### Finding the biaxial strain in the (100) plane at which NiSi (Pmmn) reaches a target maximum zone-centre phonon frequency without LO shift

At which biaxial strain in the (100) plane does the maximum zone-centre phonon frequency without LO shift of NiSi (Pmmn) come to 430.97 cm⁻¹, within 4.00 cm⁻¹? This was determined from PBEsol calculations in the unnamed plane-wave code. Only the settings -2.4, -1.2, 0, +1.2 and +2.4 % are accessible in the present set of runs.

Starting from 0 %, we obtain 413.47 cm⁻¹. This is too low. Since one run does not show which direction to take, a second run was made at +1.2 %, giving 395.61 cm⁻¹. At -1.2 %, the setting closest to the linear estimate of -1.2 %, the result is 431.65 cm⁻¹. Since this result is within the tolerance, no further runs were needed. In total, the search took three runs.